## Matching a desired mean nearest-neighbour distance within a set of crystals that contain caesium

Suppose we need a crystal with a mean nearest-neighbour distance of 2.84 Å, within 0.03 Å, from a set of 9 crystals that contain caesium. Calculations with PBEsol in GPAW 26.7.0 are done for one candidate after another.

We already know the mean atomic mass of every candidate, as the table below shows.

```
candidate	structure	mean atomic mass (u)
CsTiF3	cubic perovskite	47.6
Cs2RbInF6	Fm-3m	58.0
CsK3Se2S4	Cm	53.6
CsNa2As	Heusler	63.5
CsTlCl3	Fm-3m	88.7
CsLiSe	P4/nmm	72.9
Cs2SiSe4	C2/m	87.1
CsSrBr2Cl	Pm	83.2
Cs6ZnCoCl10	I-42m	70.9
```

Earlier results help here. Among crystals that contain caesium, those whose mean atomic mass is higher mostly have a mean nearest-neighbour distance that is larger, and this guides the choice.

The first candidate is CsTiF3, and its mean nearest-neighbour distance comes out as 2.31 Å. Since the result is too low, we move to Cs6ZnCoCl10, whose mean atomic mass of 70.9 u is higher. Its result is 2.77 Å. Joining the two most recent results by a straight line, the target should lie at a mean atomic mass of roughly 74.4 u. We therefore try CsLiSe (72.9 u) and obtain 2.96 Å. A search of this kind can end without a result, and this one did. The rule that steered the search, together with the values already obtained, places the wanted mean atomic mass between 70.9 u and 72.9 u. None of the remaining candidates lies in that interval, and the closest result, 2.77 Å, belonged to Cs6ZnCoCl10.